Tuning the density of Zr2Ti3N5 (R-3m) by strain along [1-100] under uniaxial stress

Calculations with PBE in VASP are used to find the strain along [1-100] under uniaxial stress at which Zr2Ti3N5 (R-3m) attains a density of 6.248 g/cm³, to within 0.006 g/cm³. Runs can be carried out at -2, -1, 0, +1 and +2 %, and at no other setting.

The first run, at 0 %, gives 6.189 g/cm³. The value obtained so far is too low. Since stretching a crystal usually lowers its density, the next run uses -1 %, which gives 6.220 g/cm³.

Following a straight line through the two latest results leads to about -1.9 %. The nearest setting, -2 %, produces 6.251 g/cm³. With the result inside the tolerance, the search is complete after three runs.